Exercise: the share of Ti replaced by Ta that gives TiSi (Pnma) a chosen lattice parameter b

The lattice parameter b of TiSi (Pnma) is to reach 3.6719 Å, within 0.0010 Å, by a suitable choice of share of Ti replaced by Ta. Calculations with PBE in VASP find it. The available settings are limited to 0, 6.25, 12.5 and 25 %.

Run 1, at 12.5 %, gives 3.6566 Å. This is too low, and one run cannot show which way to go, so a second run is made at 6.25 %. It gives 3.6486 Å. A linear estimate gives about 24.5 %. The nearest setting that can be run is 25 %. It gives 3.6717 Å. The result meets the target 3.6719 Å within the tolerance, so no further run is needed.

The table below collects each run in turn, from first to last.

```
share replaced (%)	b (Å)
12.5	3.6566
6.25	3.6486
25	3.6717
```